### A crystal with a target volume per atom from a set of crystals that contain iridium

The aim is to find which of 10 crystals that contain iridium has a volume per atom of 17.25 Å³, within 0.40 Å³. The volume per atom is calculated with LDA in SIESTA 5.4.2, one candidate at a time.

The mean atomic mass of each candidate is already known:

| candidate | structure | mean atomic mass (u) |
|---|---|---|
| Co2IrSn3 | Cmmm | 111 |
| SrTiGaIr | F-43m | 99 |
| Al3Cu3Ir2 | P3m1 | 82 |
| Pd3IrSi4 | Pm | 78 |
| IrTe2 | CdI2 type | 149 |
| CuIrAs2I2 | P2_1/c | 110 |
| NbRhIr2O8 | Imm2 | 59 |
| NiIrSi4 | P4/mmm | 61 |
| AlCuIr2 | P4/mmm | 119 |
| TiNbIr2O8 | Imm2 | 54 |

Earlier results for crystals that contain iridium show that those with a higher mean atomic mass mostly have a larger volume per atom, which guides the choice.

1. IrTe2 comes first and gives 23.86 Å³.
2. The value is above the target. A candidate with a lower mean atomic mass, SrTiGaIr at 99 u, gives 17.10 Å³.

The result meets the target of 17.25 Å³ within tolerance, and the search ends with this crystal after two runs.